### Search over biaxial strain in the (001) plane for a target strain normal to the plane of La4ZnHgSe8 (I-4)

The biaxial strain in the (001) plane is sought at which the strain normal to the plane of La4ZnHgSe8 (I-4) comes to 2.150 %, to within 0.200 %. Runs use PBE with Quantum ESPRESSO 7.5. The answer is limited to the computed settings, which are -2, -1, +1 and +2 %.

The search begins at +2 % with a result of -1.966 %.

The current result is too low, and a crystal that is stretched in a plane usually gets thinner across it. The search therefore moves to +1 %. This gives -1.015 %.

By linear estimate from the last two runs, the target lies near -2.3 %. The run at -2 %, the closest setting available, gives 2.131 %.

The result meets the target of 2.150 % within the tolerance. The search is complete.